### Dependence of the density of states near the Fermi level of YTiGe (P4/nmm) on the thickness of a film with (100) faces

A search was made for the thickness of a film with (100) faces at which the density of states near the Fermi level of YTiGe (P4/nmm) equals 1.80 states/eV per atom to within 0.03 states/eV per atom, using PBEsol as implemented in VASP. Calculations are available only at 4, 6, 8 and 10 Å, so the search is confined to these settings.

The first calculation, at 10 Å, gives 1.29 states/eV per atom. With the first run placed at one end of the range of settings and its result too low, the remaining candidates all lay on one side, and the following run, at 8 Å, gave 1.31 states/eV per atom. The last step went in the right direction but not far enough, so the next calculation is made further on, at 4 Å. It gives 1.79 states/eV per atom. This is close enough to the target of 1.80 states/eV per atom, and the search ended after three runs.